My goal was a Fermi velocity of 9.24 ×10⁵ m/s for HgTe (rock salt), within 0.04 ×10⁵ m/s, by adjusting the pressure. I did the calculations in Quantum ESPRESSO at the PBEsol level. I can't choose the setting freely. The runs can be done at 0, 1, 2, 3 and 4 GPa and at no other values.

My first run, at 0 GPa, gave 8.80 ×10⁵ m/s. The value from my first run was too low, and that run had used the last setting available in that direction. That left one side only, so I tried 1 GPa and got 9.03 ×10⁵ m/s.

From a linear estimate based on the last two results, the target should lie near 1.9 GPa. I ran the closest available setting, 2 GPa, and got 9.23 ×10⁵ m/s. This meets the target of 9.24 ×10⁵ m/s within the tolerance, and I ended the search after three runs.